Which of 13 crystals that contain boron has a bulk modulus of 177.13 GPa, within 8.00 GPa, was determined by calculating the bulk modulus of the candidates one by one with PET-OMAD-S in UPET.

The following table lists the candidates together with their formation energy, taken from earlier calculations.

```
candidate   structure  formation energy (eV/atom)
B2PN             P3m1                       -0.35
Al2GaBN4         P3m1                       -0.99
Nb2VB6           R-3m                       -0.76
Nb2BAs       P6_3/mmc                       -0.74
ScB3N4          P-43m                       -0.79
AlGaInB5N8         Pm                       -0.63
In3BSb4         P-43m                        0.15
Al2B3P4N           Cm                       -0.19
InB2N3           P3m1                       -0.23
GaCuBTe4          I-4                        0.02
GaBN2            P3m1                       -0.58
B8P7N            P3m1                       -0.39
RbBC7            Amm2                       -0.10
```

The choice of the next candidate was based on earlier results for crystals that contain boron, according to which a higher formation energy is mostly accompanied by a lower bulk modulus. Initially, Al2B3P4N was calculated, and its bulk modulus was found to be 99.18 GPa. The result lay below the target. Accordingly, a candidate with a lower formation energy was selected, namely AlGaInB5N8 (-0.63 eV/atom), which gave 231.93 GPa. Fitting a straight line to the last two results pointed to a formation energy of about -0.45 eV/atom. Next was B8P7N, with -0.39 eV/atom, the nearest available. Result: 177.41 GPa. With this value, the crystal sought was found, and no further candidates were examined.